The task: find the biaxial strain in its plane at which WMoTe4 (single layer) has a work function of 4.36 eV, give or take 0.01 eV. Each trial is a PBEsol+SOC calculation run in GPAW. The structures used here were relaxed beforehand with PBEsol. Only the settings -1, 0, +1 and +2 % are open to us, so we work with these.

We start at 0 %. The result is 4.44 eV.

Since the result is too high and one point says nothing about the trend, we also try −1 %. This gives 4.37 eV.

This meets the target of 4.36 eV within the tolerance, which took two runs in all.